### Target bulk modulus for LiBr (rock salt): scan of share of Li replaced by K

Calculations with PBEsol in VASP 6.6.1 determine the share of Li replaced by K that brings the bulk modulus of LiBr (rock salt) to 17.0 GPa within 0.6 GPa. Only the settings 0, 25, 75 and 100 % are available for runs.

At 0 %: 29.0 GPa. With the value from the extreme setting too high, the search moves inward to 75 %, which gives 17.1 GPa. The search is complete after two runs, as this result lies within tolerance.